Aim: to find which of 12 crystals of space group R3m has a band gap of 0.6 eV, within 0.1 eV. The band gap is calculated with PBEsol in VASP, one candidate at a time. For each candidate, the formation energy is already available from previous calculations, as follows.

```
candidate    formation energy (eV/atom)
In5Sb4N                            0.15
K2TeI3Cl3                         -1.09
CsLiTa2O6                         -2.58
Zn3Cd3SnSe7                       -0.51
In2B5P7                           -0.12
MnCdTeSe                          -0.24
ZnAlAsSe                          -0.55
ZnHgSe2                           -0.40
Na4Sb4Se7S                        -0.64
Bi3Sb5                             0.00
GaAsO3                            -1.54
Ga4AsP2N                          -0.23
```

Among crystals of space group R3m, earlier calculations indicate that a higher formation energy usually goes with a smaller band gap, and the search is guided accordingly.

The calculation of Ga4AsP2N, as first candidate, yields 0.0 eV.

Too low. Moving to a lower formation energy, the search takes Na4Sb4Se7S, whose formation energy is -0.64 eV/atom, and obtains 0.6 eV.

This crystal is therefore the one sought, and no further candidates are examined.